For BaZrTiSnO6 (P4mm), the biaxial strain in the (001) plane that gives a mean nearest-neighbour distance of 2.086 Å within 0.001 Å is determined with MACE-MPA-0, using MACE. Runs are restricted to -2.25, -1.5, -0.75 and 0 %.

A first run is made at 0 % and gives 2.099 Å. Because stretching a crystal usually moves its atoms apart, and the value so far is too high, the search was moved to -1.5 %. A value of 2.090 Å was found. A straight-line estimate through the last two points gives about -2.17 %. The nearest available setting is -2.25 %, and it yields 2.086 Å. The target of 2.086 Å is thereby met within the tolerance. No further runs are needed.